Task: find which of 12 crystals that contain aluminium had a minimum direct gap of 4.39 eV, within 0.20 eV. The minimum direct gap was calculated with WC in SIESTA 5.4.2, one candidate at a time.

The table below records the formation energy of the candidates, taken from earlier calculations.

| candidate | structure | formation energy (eV/atom) |
|---|---|---|
| AlIn5N6 | P31m | −0.37 |
| TaAlO4 | C2/m | −3.06 |
| AlInAs2 | R3m | −0.33 |
| GaAlSb2 | P3m1 | −0.12 |
| ScAlO3 | R-3c | −3.38 |
| Al2GaAsP2 | P3m1 | −0.48 |
| LiAlO2 | P4_12_12 | −2.76 |
| AlIn3P4 | P-43m | −0.29 |
| Al2AsP | R3m | −0.53 |
| AlGa2As2P | P3m1 | −0.41 |
| Al3GaFe2 | C2 | −0.27 |
| LiAlGeO4 | I-4 | −2.30 |

The next candidate was chosen using earlier results for crystals that contain aluminium, in which a higher formation energy mostly came with a smaller minimum direct gap. A first calculation on AlIn3P4 gave a minimum direct gap of 1.23 eV. Since the value was too low, the next candidate needed a lower formation energy. LiAlO2, at −2.76 eV/atom, was run and gave 4.51 eV. That matched the target of 4.39 eV within the tolerance, and the search among crystals stopped here.